**The volume per atom of ZrHfN2 (P4/mmm) as a function of biaxial strain in the (100) plane: locating a target value**

Our question concerns ZrHfN2 (P4/mmm): which biaxial strain in the (100) plane yields a volume per atom of 11.85 Å³ within 0.02 Å³? We proceed by running PET-OMAD-S calculations in UPET 0.3.1. Since calculations could be done at 0, +1, +2 and +3 % only, the question must be answered among these values.

The search opens with a run at +3 %, which gives 12.02 Å³. Because stretching a crystal usually gives it more volume and the current value is too high, the search moves to +1 %. The result there is 11.71 Å³.

The linear estimate from the last two runs is about +1.9 %. The nearest setting we can use is +2 %, giving 11.86 Å³. That is close enough to 11.85 Å³, and the search stops after three runs.